**Tuning the volume per atom of GaInSeS (P-6m2) through the biaxial strain in the (0001) plane**

The aim of this part of the work was to locate the biaxial strain in the (0001) plane for which the volume per atom of GaInSeS (P-6m2) equals 24.7 Å³ within a tolerance of 0.1 Å³. The calculations were carried out with PBE+D3(BJ) in SIESTA. Since runs are possible only at -2, -1, 0, +1 and +2 %, the answer is restricted to these values.

The search started from -1 %, which gives a value of 25.1 Å³.

It is known that stretching a crystal usually gives it more volume. As the current result was too high, this pointed to -2 % as the next setting, and the run there gave 24.7 Å³. The result is thus within the tolerance, and the search concluded after two runs in total.